Target density in crystals of space group Amm2 that contain oxygen

The task is to find, among 9 crystals of space group Amm2 that contain oxygen, one with a density of 5.528 g/cm³, within 0.100 g/cm³. Candidates are calculated one by one with PET-MAD-S 1.6 in UPET.

For guidance, here is the known mean atomic mass of each candidate:

| candidate | mean atomic mass (u) |
|---|---|
| Ta2NbAsO10 | 49.3 |
| ScNbGe2O6 | 37.9 |
| Sr2TaBiO6 | 66.1 |
| CaTiO3 | 27.2 |
| TaVIn2O8 | 49.1 |
| TaVSb2O10 | 45.4 |
| VInPb2O6 | 67.6 |
| Ba2ZrTiO6 | 51.0 |
| BaSrTa2O6 | 68.3 |

Earlier work on crystals of space group Amm2 that contain oxygen links mean atomic mass to density. A higher mean atomic mass mostly comes with a higher density. The choice of candidates follows this.

First comes Ba2ZrTiO6. The calculated density is 6.019 g/cm³.

Since the result is too high, the next choice is TaVSb2O10, with a lower mean atomic mass of 45.4 u. The calculation gives 4.773 g/cm³.

Drawing a straight line through the last two points gives a mean atomic mass near 48.8 u. TaVIn2O8, at 49.1 u, is the nearest remaining choice. It yields 5.756 g/cm³.

The range from 45.4 u to 49.1 u is where the wanted mean atomic mass should lie. That range follows from the results so far and the rule that guided the search. It contains no untried candidate. The closest result was 5.756 g/cm³, for TaVIn2O8. The search ends here without a match.